**CsPbI3 (cubic perovskite): setting the lattice parameter a by pressure**

The task for CsPbI3 (cubic perovskite) is to find the pressure that brings its lattice parameter a to 6.41 Å, within 0.02 Å, using PBE calculations in VASP. Runs can be done at 0, 1, 2, 3 and 4 GPa only.

Starting point 1 GPa yields 6.28 Å.

Result too low at this point. It is known that pressure usually shortens the lattice parameters. Following that, 0 GPa was tried and gave 6.41 Å. This meets the tolerance. Search finished.